# Finding a specified defect formation energy among point defects in crystals that contain indium

Which of 12 point defects in crystals that contain indium has a defect formation energy of 8.083 eV, within 0.300 eV? We answer this by calculating one candidate at a time with PBEsol in Quantum ESPRESSO. Previous calculations provide the maximum shift of a host atom of all candidates, and we summarise them in the table that follows.

```json
[
  {"candidate": "GaIn2N3", "crystal structure": "P3m1", "defect": "Ga vacancy (site 1 of 2), cell of 35 atoms", "max. shift of a host atom (Å)": 0.650},
  {"candidate": "ScIn2Cu3O6", "crystal structure": "C2/m", "defect": "Cu vacancy (site 1 of 2), cell of 35 atoms", "max. shift of a host atom (Å)": 0.126},
  {"candidate": "InAlN2", "crystal structure": "P3m1", "defect": "In interstitial, cell of 37 atoms", "max. shift of a host atom (Å)": 1.393},
  {"candidate": "InCuO2", "crystal structure": "P6_3/mmc", "defect": "H interstitial, cell of 33 atoms", "max. shift of a host atom (Å)": 0.176},
  {"candidate": "AlGaIn2S6", "crystal structure": "R3", "defect": "In vacancy (site 2 of 2), cell of 29 atoms", "max. shift of a host atom (Å)": 0.281},
  {"candidate": "InTlS2", "crystal structure": "R-3m", "defect": "In-on-Tl antisite, cell of 28 atoms", "max. shift of a host atom (Å)": 0.014},
  {"candidate": "InP", "crystal structure": "wurtzite", "defect": "P vacancy, cell of 35 atoms", "max. shift of a host atom (Å)": 0.322},
  {"candidate": "Al2GaInN4", "crystal structure": "Pm", "defect": "Ga-on-Al antisite (site 1 of 2), cell of 32 atoms", "max. shift of a host atom (Å)": 0.051},
  {"candidate": "Al3InN4", "crystal structure": "P3m1", "defect": "N vacancy (site 1 of 4), cell of 31 atoms", "max. shift of a host atom (Å)": 0.068},
  {"candidate": "ScInN2", "crystal structure": "I4_1/amd", "defect": "In-on-Sc antisite, cell of 32 atoms", "max. shift of a host atom (Å)": 0.056},
  {"candidate": "ScAlInN3", "crystal structure": "P3m1", "defect": "Sc-on-Al antisite (site 2 of 2), cell of 36 atoms", "max. shift of a host atom (Å)": 0.170},
  {"candidate": "Al2InN3", "crystal structure": "P3m1", "defect": "Al vacancy (site 4 of 4), cell of 35 atoms", "max. shift of a host atom (Å)": 0.358}
]
```

Previous results for point defects in crystals that contain indium suggest a rule we can use here: a larger maximum shift of a host atom mostly comes with a higher defect formation energy. We pick candidates accordingly.

We start with the Cu vacancy in ScIn2Cu3O6 and obtain a defect formation energy of 1.143 eV. Too low. The next candidate should have a larger maximum shift of a host atom, so we take the Ga vacancy in GaIn2N3, whose maximum shift of a host atom is 0.650 Å. Result: 6.676 eV. That is too low, so a crystal with a larger maximum shift of a host atom is next: the In interstitial in InAlN2, with a maximum shift of a host atom of 1.393 Å. It gives 8.248 eV. This value matches the target of 8.083 eV, so the crystal is the one sought, and we stop here.